The question is this. At which share of Cl replaced by Br does the band gap of ZrCl4 (P2/c) reach 3.54 eV, within 0.04 eV? We answer it with calculations using rVV10 in Quantum ESPRESSO. The atomic positions and cell shapes had already been relaxed with PBE+D3(BJ). The present calculations start from those structures. Runs can only be made at 0, 37.5, 62.5, 87.5 and 100 %.

The search begins at 87.5 %, and this run gives 2.70 eV. Too low. Since one run gives no direction, the next run is at 100 %, and it yields 2.68 eV. The last step went the wrong way. The next run is on the other side, at 62.5 %, and gives 2.72 eV. The last step went the right way but not far enough. The next run goes further, to 37.5 %, and gives 3.00 eV. That step brought us closer but did not reach the target. We go on to 0 % and obtain 3.52 eV. This is within the tolerance of the target, so the search ends after five runs.